**The effective hole mass of sheets that contain tungsten and the search for a target value**

The question is which of 9 sheets that contain tungsten has an effective hole mass within 0.1 mₑ of 0.8 mₑ. Calculations with PBE+D3(BJ) in VASP are made for one candidate after another.

The candidates are listed below together with their minimum direct gap. Each value is taken from earlier calculations.

```json
[
  {"candidate": "WMoSe3S", "form": "3 layers", "minimum direct gap (eV)": 0.952},
  {"candidate": "W4Se7S", "form": "2 layers", "minimum direct gap (eV)": 1.466},
  {"candidate": "W2TeS3", "form": "single layer", "minimum direct gap (eV)": 1.626},
  {"candidate": "W3Se2S4", "form": "single layer", "minimum direct gap (eV)": 1.858},
  {"candidate": "WSe2", "form": "4 layers", "minimum direct gap (eV)": 1.590},
  {"candidate": "W5Se4S6", "form": "single layer", "minimum direct gap (eV)": 1.816},
  {"candidate": "W4S3O5", "form": "2 layers", "minimum direct gap (eV)": 1.260},
  {"candidate": "W3TeS5", "form": "single layer", "minimum direct gap (eV)": 1.807},
  {"candidate": "Cu2WS4", "form": "single layer", "minimum direct gap (eV)": 1.944}
]
```

The choice of candidates rests on earlier results for sheets that contain tungsten. In these, the effective hole mass is mostly smaller where the minimum direct gap is larger. Beginning with W4Se7S, the calculated effective hole mass is 1.1 mₑ. Since the result lies above the target, a crystal with a larger minimum direct gap is taken next: W3Se2S4, at 1.858 eV, which gives 0.5 mₑ. Line through the last two results: minimum direct gap ≈ 1.662 eV. Nearest candidate left is W2TeS3 at 1.626 eV. It gives 0.5 mₑ. Being below the target, this calls for a candidate with a smaller minimum direct gap. WSe2, at 1.590 eV, gives 0.8 mₑ. The target was 0.8 mₑ, and this result lies within the tolerance. This crystal is therefore the one that was sought.